Which of 8 antimony-doped crystals has a maximum gap near the Fermi level of 0.307 eV, within 0.040 eV? The maximum gap near the Fermi level is calculated with LDA in GPAW, one candidate at a time.

For each candidate, the distance to the site's neighbours is known from earlier calculations:

\begin{tabular}{lrrr}
\hline
candidate & crystal structure & defect & mean distance to neighbours (Å) \\
\hline
Si7Ge & R3m & Sb-doped, cell of 32 atoms & 2.537 \\
Al6As5P & Cm & Sb-doped, cell of 24 atoms & 2.563 \\
Si3Ge3N8 & R3 & Sb-doped, cell of 28 atoms & 2.030 \\
SiGe2 & Pmn2\_1 & Sb-doped, cell of 24 atoms & 2.600 \\
Ga2AsP & P-4m2 & Sb-doped, cell of 32 atoms & 2.549 \\
SrLi2GeS4 & I-42m & Sb-doped, +0.8\% biaxial strain in the (001) plane, cell of 32 atoms & 2.443 \\
WTe2 & – & Sb-doped, sheet, cell of 36 atoms & 2.879 \\
SiGe & wurtzite & Sb-doped, cell of 36 atoms & 2.605 \\
\hline
\end{tabular}

The search draws on a trend seen earlier for antimony-doped crystals: a larger distance to the site's neighbours mostly comes with a smaller maximum gap near the Fermi level. We start with Sb-doped WTe2: 0.220 eV. Since the value is below the target, the next candidate has a smaller distance to the site's neighbours: Sb-doped SiGe2 at 2.600 Å, giving 0.271 eV. With this result the crystal in question is found, after two runs.